Finding the strain along [111] under uniaxial stress at which BeS (zinc blende) reaches a given maximum zone-centre phonon frequency without LO shift

The task is to determine at which strain along [111] under uniaxial stress the maximum zone-centre phonon frequency without LO shift of BeS (zinc blende) comes to 608.4 cm⁻¹ within 2.0 cm⁻¹. Each run is a PBEsol calculation in GPAW 26.7.0. Runs are available only at -3, -1.5, 0, +1.5 and +3 %, and no intermediate settings may be used.

At 0 %, the starting point, the result is 577.4 cm⁻¹.
Because the value is too low and one point fixes no direction, we take a second point at −1.5 %, where we find 594.1 cm⁻¹.
If the last two results are joined by a straight line, the target falls at about −2.8 %. We calculate at −3 %, the available setting nearest to it, and get 609.2 cm⁻¹.
This is within the tolerance of the target, so the search ends here.